# Screening crystals that contain oxygen for a target minimum optical phonon frequency

Target: a minimum optical phonon frequency of 92.9 cm⁻¹, within 5.0 cm⁻¹, among 11 crystals that contain oxygen. Each candidate is calculated in turn with SG4 in VASP 6.6.1.

Below are the candidates with their volume per atom, obtained in earlier calculations.

```
candidate	structure	volume per atom (Å³)
BaZrO3	cubic perovskite	14.6
AlAgO2	R-3m	10.9
Ba2Cu2O3	C2/m	20.5
SrSiO3	cubic perovskite	9.8
Ca2MgO3	P-3m1	12.2
LaAlO3	R-3c	10.7
TiZnO3	R-3	10.3
Ba2MgO3	P-3m1	16.5
LaLuO3	Pnma	14.4
GeO2	P3_121	13.8
ZrSiO4	I4_1/amd	10.9
```

Within crystals that contain oxygen, the volume per atom and the minimum optical phonon frequency have tended to move in opposite directions: those with a larger volume per atom mostly have a lower minimum optical phonon frequency. This informs the choice. SrSiO3 was calculated first and gives 246.3 cm⁻¹. The value is above target. A larger volume per atom should help, so Ba2MgO3 (volume per atom 16.5 Å³) was run next and gives 43.2 cm⁻¹. The next choice follows a straight line through the last two results, which reaches the target at a volume per atom near 14.9 Å³. Nearest remaining is BaZrO3 (14.6 Å³), with 89.0 cm⁻¹. The crystal meets the requirement, so no further candidates are checked. Total: three runs.